A band gap of 1.179 eV, within 0.070 eV, is to be found among 11 crystals of four elements. Calculations with r2SCAN+D3(BJ) in VASP are carried out for one candidate at a time. The crystal structures had been relaxed beforehand with HSE06.

For all candidates the mean atomic mass is known in advance. The values are given in the following table.

```
candidate           mean atomic mass (u)
Zn3Hg2Se4S (R3m)                      95
Zn2GaAgSe4 (I-42m)                    78
BaCaLi2Bi2 (P-3m1)                   102
Zn2AlAgSe4 (I-42m)                    73
BaSrLi2Bi2 (P-3m1)                   109
GaInAsP (Pmm2)                        73
Zn3Be2Se4S (R3m)                      56
Zn3Cd2Se4S (R3m)                      77
CdHgC2N4 (P-3m1)                      49
Mg2Zn3Se4S (R3m)                      59
GaInAsP (I-4m2)                       73
```

In earlier results for crystals of four elements, the band gap mostly falls as the mean atomic mass rises, a higher mean atomic mass going with a smaller band gap. This trend guides the selection.

As the first candidate, BaSrLi2Bi2 is taken. Its band gap comes out as 0.849 eV.

Since the value falls short of the target, a candidate with a lower mean atomic mass is chosen, namely BaCaLi2Bi2 (102 u). The calculation yields 0.544 eV.

The result obtained for BaCaLi2Bi2 does not follow the expected trend and moves away from the target. Hence the mean atomic mass is not all that counts, and additional candidates are calculated. A crystal with a lower mean atomic mass is needed because the last value is too low. The choice falls on Zn2GaAgSe4 (mean atomic mass 78 u), which gives 1.212 eV.

With this, the crystal that was sought has been found.